Goal: find which of 11 films that contain hafnium has a density of states near the Fermi level of 0.87 states/eV per atom, within 0.03 states/eV per atom. We calculate the density of states near the Fermi level one candidate at a time with PBEsol in VASP. Each candidate's mean nearest-neighbour distance is known from previous calculations and listed below.

| candidate | crystal structure | film | mean nearest-neighbour distance (Å) |
|---|---|---|---|
| HfTi6Al(0001) | – | 9 Å, Al at the surface | 2.74 |
| HfTiN(100) | Pmn2_1 | 7.8 Å | 2.05 |
| Hf3TaPd3Si2(001) | – | 11 Å, Ta at the surface | 2.56 |
| HfNi(001) | Cmcm | 6.0 Å | 2.54 |
| HfTaN2(11-20) | P-6m2 | 9.0 Å | 2.13 |
| Hf2ZnRe(110) | Heusler | 4.6 Å | 2.66 |
| HfSi2(100) | Fddd | 5.0 Å | 2.50 |
| ZrHfCN(11-20) | P3m1 | 9.6 Å | 2.18 |
| HfCu2P2(0001) | P-3m1 | 12.1 Å | 2.31 |
| LuZrHf2(11-20) | P-6m2 | 9.7 Å | 3.03 |
| HfAlNi(10-10) | P-62m | 5.9 Å | 2.50 |

Among films that contain hafnium, a larger mean nearest-neighbour distance mostly goes with a higher density of states near the Fermi level in earlier results. We use that to guide the choice.

The first run is HfTiN(100), giving 0.82 states/eV per atom. Below target. Next is ZrHfCN(11-20), with a larger mean nearest-neighbour distance (2.18 Å). Result: 0.45 states/eV per atom. The result for ZrHfCN(11-20) goes against the guide, so there is more at play than mean nearest-neighbour distance. We keep going. Since the value is too low, a larger mean nearest-neighbour distance is needed. HfAlNi(10-10), with 2.50 Å, gives 0.89 states/eV per atom. This is the crystal we were looking for, found after three runs.